## PbO2 (rutile): finding the share of Pb replaced by Hf that gives a chosen band gap

We seek the share of Pb replaced by Hf at which the band gap of PbO2 (rutile) comes to 6.3 eV, within 0.2 eV. Each run is a calculation with PBEsol0 in the unnamed code. The settings open to calculation are 25, 50, 75 and 100 %.

A first calculation at 75 % gives 3.9 eV. The result lies below the target. A single run cannot reveal the trend, so the next run is at 25 %. The value there is 2.3 eV. The last step went the wrong way. The next run is on the other side, at 100 %, and gives 6.4 eV. The tolerance is satisfied. The search therefore ends.